## Finding a chosen band gap among crystals of space group I-4

Which of 14 crystals of space group I-4 has a band gap of 5.99 eV, within 0.20 eV? The band gap is calculated for one candidate at a time. The calculations use HSE06@PBE in GPAW. A separate method was used for the structures. They were relaxed with PBE first. No calculation is needed for the mean atomic mass. It is known for every candidate, as listed.

```
candidate   mean atomic mass (u)
Zr5SiN8                       43
ZnCd2HgTe4                   125
GaInAg2S4                     66
Sr2WMoO8                      49
GaPSe4                        69
HfAg2PbSe4                   115
Ca2WMoO8                      41
CsP4F13                       28
Ga5AsP4                       55
Ba2WMoO8                      57
K2CdSiSe4                     67
AlGaAg2S4                     55
NaLaZrHfO6                    53
AlIn4P5                       64
```

Earlier results cover crystals of space group I-4. In them, the band gap is mostly smaller where the mean atomic mass is higher. This helps decide which candidate to try.

First comes ZnCd2HgTe4. Its result is 0.99 eV. The result is below the target. A crystal with a lower mean atomic mass is needed. Ba2WMoO8 has a mean atomic mass of 57 u, and it gives 5.96 eV. That is close enough to 5.99 eV. So this crystal is the answer. It took two runs.